At which pressure does the melting point of V (bcc) come to 2166 K, within 10 K? This is determined with PBEsol in VASP. Melting points come from a machine-learned potential, with a correction to PBEsol. No settings other than 0, 2.5, 5, 7.5 and 10 GPa were considered in the runs.

Starting at 5 GPa, a value of 2327 K is obtained.

The value is too high. Since one run does not show which way to go, a second run is made at 2.5 GPa, giving 2262 K.

The target is estimated at about -1.2 GPa by a straight line through the last two points. A run at 0 GPa, the nearest available setting, gives 2172 K.

This is within the tolerance, and the search is ended.